We want the biaxial strain in its plane at which GeSnI4 (single layer) has a film height of 3.62 Å, to within 0.01 Å, and we find it with PBE calculations in GPAW. Results can be obtained for -1.5, -0.75, 0, +0.75 and +1.5 % and nothing in between.

At 0 %, the first calculation comes out at 3.65 Å. That lies above the target. To see which way to go, a second run is made at -0.75 %, and it gives 3.69 Å. A straight line through the last two runs reaches the target at about +0.56 %. The nearest available setting is +0.75 %, which gives 3.62 Å. This is close enough to the target of 3.62 Å, and the search stops.